Find the pressure at which Mg3ZnO4 (R-3m) has a lattice parameter a of 2.9672 Å, within 0.0020 Å. The runs use rigid-ion Morse in LAMMPS 22 Jul 2025. The search is restricted to 0, 3, 6 and 9 GPa, since no other settings can be run.

The first run, at 0 GPa, gives 2.9850 Å.

With the value too high and given that pressure usually shortens the lattice parameters, the search moves to 3 GPa. Result: 2.9685 Å.

This is within the tolerance, and the search stops here, after two runs.